**Matching a target maximum zone-centre phonon frequency without LO shift within a set of crystals that contain yttrium**

Target: a maximum zone-centre phonon frequency without LO shift of 784 cm⁻¹, within 10 cm⁻¹, among 13 crystals that contain yttrium. Each candidate is calculated in turn with PET-OMAD-S+D3(BJ) in UPET 0.3.1.

Known volume per atom of the candidates, from previous calculations:

| candidate | structure | volume per atom (Å³) |
|---|---|---|
| YAl2GaN4 | P-42m | 12.2 |
| YSc2InN4 | P4mm | 12.1 |
| YScInN3 | Imm2 | 12.4 |
| Y2ScGaN4 | R-3m | 11.9 |
| YSc2In2N5 | R3m | 12.0 |
| YSc2N3 | I4/mmm | 12.0 |
| YInB2N4 | R3m | 10.6 |
| YSc2N3 | P-3m1 | 11.9 |
| YSc2InN4 | I-4m2 | 12.0 |
| Y2Sc4GaN7 | I4mm | 11.7 |
| YAl4N5 | I4/m | 9.5 |
| Y2Al2In3N7 | R3m | 11.6 |
| YSc2InN4 | C2/m | 12.0 |

The choice was guided by earlier results for crystals that contain yttrium: where the volume per atom is larger, the maximum zone-centre phonon frequency without LO shift is mostly lower.

1. The first candidate is YSc2N3 (P-3m1), with a maximum zone-centre phonon frequency without LO shift of 650 cm⁻¹.
2. The value lies below the target. A smaller volume per atom is therefore sought, and YInB2N4, at 10.6 Å³, gives 840 cm⁻¹.
3. To bring the result down, Y2Al2In3N7 is calculated next, with a larger volume per atom of 11.6 Å³. It gives 652 cm⁻¹.

The search ends without a match. From the results so far and the rule of the search, the wanted crystal should have a volume per atom between 10.6 Å³ and 11.6 Å³, but none of the untried candidates falls in that range. The closest result was that of YInB2N4, at 840 cm⁻¹.